**Searching films that contain silicon for a target ionisation energy**

The ionisation energy of 11 films that contain silicon is calculated one by one with LAK in VASP until one comes within 0.2 eV of 5.6 eV. Structural relaxation had been done earlier, with r2SCAN.

For each candidate, the band gap is already known from earlier calculations and is given below.

```
candidate       crystal structure              film  band gap (eV)
SiO2(0001)                 P3_221             5.5 Å          4.245
Si2GeC(110)                 I-42d             3.5 Å          0.937
Si2Ge3Sn(010)                Imm2  12.1 Å, H-capped          1.091
SiGeO4(010)                    Pc            21.2 Å          3.479
BeSiAs2(110)                I-42d            15.1 Å          0.819
Si3Sn(11-20)                 P3m1   6.0 Å, H-capped          2.570
MgSiN2(010)                Pna2_1            16.2 Å          3.603
Si5Ge(100)                   Imm2   5.8 Å, H-capped          2.040
SnSiO4(100)               P-42_1m             6.8 Å          2.890
SrGaSiH(11-20)               P3m1             8.3 Å          0.777
BSi2As(110)                 I-42d             3.6 Å          0.446
```

The search is guided by earlier results for films that contain silicon, in which those with a larger band gap mostly also have a higher ionisation energy.

1. For the first candidate, SnSiO4(100), the calculated ionisation energy is 8.1 eV.
2. The result is too high. Turning to a smaller band gap, the next candidate is BeSiAs2(110) (0.819 eV), which gives 5.5 eV.

This matches the target of 5.6 eV, so the search stops with this crystal.